## Worked example: which biaxial strain in the (001) plane yields the wanted mean nearest-neighbour distance for SiGe3Sn2N8 (Cm)

Our target is a mean nearest-neighbour distance of 1.958 Å for SiGe3Sn2N8 (Cm), with a tolerance of 0.001 Å. The quantity to vary is the biaxial strain in the (001) plane. Calculations are done with PBEsol in VASP. Runs are possible only at the settings 0, +0.5, +1 and +1.5 %.

At 0 %, the calculation gives 1.946 Å.

The value so far is too low. We know that stretching a crystal usually moves its atoms apart. This tells us which side to search. The next setting is +0.5 %, and it gives 1.952 Å.

From the last two points, a straight line predicts the target at roughly +1.00 %. We choose +1 %, which is closest. The result is 1.958 Å.

That is close enough to 1.958 Å. No further run is needed.

The next table summarizes the runs described so far. They are listed in the order in which they were carried out.

| strain (%) | mean nearest-neighbour distance (Å) |
|---|---|
| 0 | 1.946 |
| 0.5 | 1.952 |
| 1 | 1.958 |